Finding the biaxial strain in the (100) plane at which Al8NiCuMo2 (P4/mmm) reaches a target mean nearest-neighbour distance

Using PBEsol in VASP, we search for the biaxial strain in the (100) plane at which the mean nearest-neighbour distance of Al8NiCuMo2 (P4/mmm) equals 2.5271 Å to within 0.0009 Å. The only settings at which we can run the calculation are -3.6, -2.4, -1.2 and 0 %.

The search opens with a run at 0 %, which gives 2.5404 Å. We know that stretching a crystal usually moves its atoms apart. With the current value too high, this points us toward −2.4 %, and the run there gives 2.5268 Å. Since this is within the tolerance of the target, the search ends at this point.